## Screening of crystals of four elements for a specified band gap

Which of 13 crystals of four elements comes to a band gap of 1.26 eV, within 0.10 eV, was determined through successive HSE03 calculations in VASP, one candidate per run. The atomic positions and cell shapes had been optimized beforehand with PBEsol.

Each candidate's mean atomic mass, which is known in advance, appears in the following table.

```
candidate           mean atomic mass (u)
SiGeN2O (P2_1)                        29
KZr2BiO6 (P4/mmm)                     53
KSn2BiO6 (P4/mmm)                     58
GaAuAsP (P3m1)                        93
K4ZnAsP (R3m)                         47
Mg2ZnCd3O6 (Cm)                       46
ZnCdHg2S4 (P3m1)                      88
Sc9AlIn2N12 (C2/m)                    35
ZrTiGe2O6 (Pmm2)                      38
BaSc2ZrO6 (R32)                       41
TaAu3Te2Se2 (Cmm2)                   148
BaSrTi2O6 (I4mm)                      42
ZrTiPb2O6 (Amm2)                      65
```

Among crystals of four elements, a higher mean atomic mass has in earlier results mostly gone with a smaller band gap, which served as a guide in choosing the next candidate.

1. The first candidate is ZrTiPb2O6, whose band gap comes out as 3.09 eV.
2. This is too high, so a crystal with a higher mean atomic mass is taken next: GaAuAsP, with a mean atomic mass of 93 u. It gives 0.00 eV.
3. A linear estimate from the two latest results places the target near a mean atomic mass of 82 u. The nearest remaining crystal is ZnCdHg2S4 (88 u), which yields 1.16 eV.

This crystal is therefore the one that was sought, and the search ended there.